At which biaxial strain in the (11-20) plane does the volume per atom of Li2ZnCdF6 (R3) reach 10.991 Å³, within 0.009 Å³? Calculations with PBEsol in Quantum ESPRESSO are used to answer this. Calculations are available at -1.5, -1, -0.5 and 0 % and at no other settings.

Starting at 0 % gives a value of 11.109 Å³.

The value so far is too high. Since stretching a crystal usually gives it more volume, the next setting is -1 %, which gives 10.991 Å³. Thus -1 % is the setting sought, with a value of 10.991 Å³, found after two runs.